Runs with HSE06@PBE in GPAW are used to find the thickness of a hydrogen-capped film with (11-20) faces at which SiGe (wurtzite) reaches an electron affinity of 2.833 eV. A deviation of up to 0.020 eV is accepted. The structures used here come from an earlier relaxation with PBE. Calculations are available only at 5.9, 7.9, 9.9 and 11.9 Å.

The search starts at 5.9 Å. The result is 2.662 eV. A value that is too low came from the first run. That run used a setting at the end of the range. The remaining candidates all lie on one side. 9.9 Å comes next. The result is 3.034 eV. The runs at 5.9 Å and 9.9 Å lie on either side of the target. A run at 7.9 Å follows. Its result is 2.838 eV. The target of 2.833 eV is reached within the tolerance. The search ends after three runs.